The task: find one of 12 crystals of space group P-4m2 whose elastic constant C11 is 121.5 GPa, within 7.0 GPa. We calculate candidates one by one with vdW-DF-cx in SIESTA 5.4.2.

Here is the mean nearest-neighbour distance of each candidate, as known from earlier calculations.

| candidate | mean nearest-neighbour distance (Å) |
|---|---|
| In2SbP | 2.670 |
| GaAgTe2 | 2.698 |
| Cu2AsF | 2.210 |
| AlTlSb2 | 2.755 |
| Si3Sn | 2.456 |
| AgGaS2 | 2.374 |
| HfSnC2 | 2.180 |
| Al2SbAs | 2.552 |
| Al3CuP2Te2 | 2.472 |
| GeSnPb2 | 2.829 |
| Al3CuP2Se2 | 2.400 |
| HfSiC2 | 2.002 |

Earlier data on crystals of space group P-4m2 show a trend. Those with a larger mean nearest-neighbour distance mostly have a lower elastic constant C11. We let this trend guide the search. Candidate one is Si3Sn. The calculation gives 139.9 GPa. The result lies above the target. The next candidate needs a larger mean nearest-neighbour distance. We take Al2SbAs (2.552 Å) and get 110.2 GPa. The last two results give a linear estimate: a mean nearest-neighbour distance of about 2.515 Å. We take Al3CuP2Te2, at 2.472 Å, as the nearest remaining candidate. It gives 119.1 GPa. That matches the target of 121.5 GPa, and we stop here after three runs.